The aim is to identify, among 10 crystals of two elements, a crystal whose mean nearest-neighbour distance is 2.56 Å to within 0.03 Å. Candidates are calculated one after another with SevenNet-l3i5 using SevenNet 0.13.0. The mean atomic mass of each candidate is already known and is listed below.

| candidate | structure | mean atomic mass (u) |
|---|---|---|
| Sc2Se3 | Pnma | 65 |
| Cr3B2 | P4/mbm | 36 |
| Si7C5 | P3m1 | 21 |
| Au2S3 | Fdd2 | 98 |
| NiO | R-3m | 37 |
| Au4Pt | Immm | 197 |
| SiGe2 | Pmn2_1 | 58 |
| YGa6 | Pm-3m | 72 |
| TaSi | rock salt | 105 |
| BaS2 | C2/c | 67 |

Earlier results for crystals of two elements show that those with a higher mean atomic mass mostly have a larger mean nearest-neighbour distance. This guides the choice of the next candidate.

For Au2S3, the first crystal calculated, the mean nearest-neighbour distance is 2.40 Å. Too low, so the search moves to a higher mean atomic mass. TaSi, with 105 u, gives 2.57 Å. This value lies within the tolerance, which identifies the crystal sought. The search stops after two runs.